We want to find the number of layers that brings the minimum direct gap of CdCl2 (R-3m) to 3.627 eV, within 0.020 eV. The minimum direct gap is calculated with PBE+D3(BJ), using VASP. Calculations can be run only at the following settings: 1, 2, 3 and 4 layers.

The first run, at 1 layer, gives 3.950 eV. The starting setting sat at the edge of what is available, and the value it produced is too high. That leaves only settings on one side. Running 2 layers next gives 3.748 eV. Going the same way, further than before, the run at 3 layers gives 3.667 eV. The value approached the target without reaching it, so the next run moves on to 4 layers. It gives 3.624 eV. That is within the accepted range of the target, so the search finishes here.